Our aim is a maximum atomic spin moment of 3.49 μB for CaMnBiAs (I4/mmm), within 0.01 μB. The setting to vary is the biaxial strain in the (001) plane, and each run is a PBEsol calculation in the unnamed plane-wave code. The geometries used here come from an earlier relaxation with PBE. Runs can be done at 0, +1.5, +3 and +4.5 %, but not at any setting in between or beyond.

The first run, at 0 %, gives 3.45 μB. The first run used the setting at one end of the range, and its value came out too low. That leaves only settings on one side, so the next run uses +3 %. It gives 3.52 μB.

From a straight line through the two latest results, the target should be reached at about +1.7 %. Running at +1.5 %, the nearest option, gives 3.49 μB. That falls close enough to 3.49 μB, and the search is done.

The runs discussed so far are summarised below in the order they were done.

| strain (%) | max. spin moment of an atom (μB) |
|---|---|
| 0 | 3.45 |
| 3 | 3.52 |
| 1.5 | 3.49 |